Among 10 crystals of three elements, a crystal is sought whose formation energy is −2.47 eV/atom ± 0.10 eV/atom. Candidates are calculated one by one with SevenNet-0+D3(BJ) in SevenNet 0.13.0. The mean nearest-neighbour distance of each candidate is known from earlier calculations and is listed below.

```
candidate          mean nearest-neighbour distance (Å)
ScAlO3 (C2/m)                                   1.8330
ZrHf4S10 (C2/m)                                 2.5365
Sc4AlN5 (R-3m)                                  2.1820
GaIn6Sb7 (R3)                                   2.7747
BaPbF4 (P4/nmm)                                 2.4120
CaCdCl4 (C2/m)                                  2.6761
LuYO3 (R-3c)                                    2.1781
MgHg3Se4 (Pm)                                   2.6237
MgZnO2 (I4_1/amd)                               2.1045
LuAlO3 (R3c)                                    1.9366
```

Among crystals of three elements, a larger mean nearest-neighbour distance has in earlier results mostly gone with a higher formation energy. The choice of candidates follows this rule.

Run 1: LuYO3, −3.58 eV/atom.

Since the value lies below the target, ZrHf4S10 is chosen for its larger mean nearest-neighbour distance of 2.5365 Å. It yields −1.68 eV/atom.

A straight line through the last two results puts the target at a mean nearest-neighbour distance of about 2.3875 Å. Of the crystals left, BaPbF4 comes nearest, with 2.4120 Å, and gives −3.09 eV/atom.

The closest result, −3.09 eV/atom, belongs to BaPbF4. According to the results and the rule that guided the search, the wanted crystal should have a mean nearest-neighbour distance of at least 2.4120 Å and at most 2.5365 Å. Since no untried candidate lies in this range, the search ends here, after three runs.